### Finding the pressure at which Tl3AsS3 (R3m) reaches a target lattice parameter c

Calculations with PET-OMAD-S in UPET are used to find the pressure that brings the lattice parameter c of Tl3AsS3 (R3m) to 6.7844 Å, within 0.0050 Å. Calculations can be done at 0, 0.5, 1 and 1.5 GPa and at no other setting.

At 0.5 GPa, the first run gives 6.8496 Å. It is known that pressure usually shortens the lattice parameters. With the current value too high, the search continues at 1.5 GPa, which yields 6.7865 Å. With this value the target of 6.7844 Å is met, and no further run is needed.